The search covers 14 crystals of space group P-4m2 for an elastic constant C11 of 75.6 GPa, within 10.0 GPa. Each candidate is run separately with MACE-MPA-0 in MACE.

Earlier calculations already provide the volumes per atom of the candidates, shown here:

```
candidate,volume per atom (Å³)
MgHgS2,25.094
Ti2MnAl2FePt2,13.825
Zr2GaBiTe2,23.952
HoGa3Cd2Co,19.477
LiTlSnP2,28.182
TiTa3Co8,12.669
In2SbP,31.189
Si2GeSn,24.545
Nb3Ga2Fe3C2,13.332
GaIn3Pt2,21.653
Cs2K3NaTeO2,36.076
FePd3Pt4,15.147
Mn2Ni3Cu3,12.062
V2CoNiSi2,13.664
```

Earlier results for crystals of space group P-4m2 show that a larger volume per atom mostly goes with a lower elastic constant C11, which guides the choice.

The search starts with Nb3Ga2Fe3C2, which gives 321.1 GPa. To come down, the next choice is In2SbP, whose volume per atom of 31.189 Å³ is larger. It gives 80.0 GPa. This crystal is the one the search was looking for.